The question is at which pressure the minimum direct gap of YAlInN3 (Imm2) reaches 2.894 eV, within 0.030 eV. Calculations with GLLB-SC in GPAW answer it. Before these calculations, the structures were relaxed with another method. That method was r2SCAN. The available settings are limited to 0, 4, 8 and 16 GPa.

The first run is at 0 GPa. It gives 2.746 eV.

The first run was made at a setting at one end of the range, and its value was too low, so only settings on one side remain. The next run therefore uses 4 GPa, which gives 2.905 eV. That meets the target of 2.894 eV. No further runs are needed.